## Selecting one of the crystals of space group P-6 that contain nitrogen by density

This section records a search among 11 crystals of space group P-6 that contain nitrogen for one with a density of 11.90 g/cm³, within 0.30 g/cm³. Each candidate was calculated in turn with PBE in CP2K 2026.2. The table below gives the known mean atomic mass of every candidate.

<table>
<tr><th>candidate</th><th>mean atomic mass (u)</th></tr>
<tr><td>TiTaN2</td><td>64.2</td></tr>
<tr><td>Ge3Sn3N8</td><td>49.0</td></tr>
<tr><td>TaRuN2</td><td>77.5</td></tr>
<tr><td>Zr3Sn3N8</td><td>53.0</td></tr>
<tr><td>Ti3Sn3N8</td><td>43.7</td></tr>
<tr><td>TaNbN2</td><td>75.5</td></tr>
<tr><td>ZrTaN2</td><td>75.0</td></tr>
<tr><td>TaNbCN</td><td>75.0</td></tr>
<tr><td>Ta2NbN3</td><td>82.8</td></tr>
<tr><td>TaVN2</td><td>65.0</td></tr>
<tr><td>HfWN2</td><td>97.6</td></tr>
</table>

I relied on a trend seen in earlier results for crystals of space group P-6 that contain nitrogen: where the mean atomic mass is higher, the density is mostly higher as well.

My first calculation was for Ti3Sn3N8. The result is 4.61 g/cm³. The result lies below the target, so the next candidate was Ta2NbN3, with a higher mean atomic mass of 82.8 u. Its result is 11.96 g/cm³. This crystal is the one I was looking for.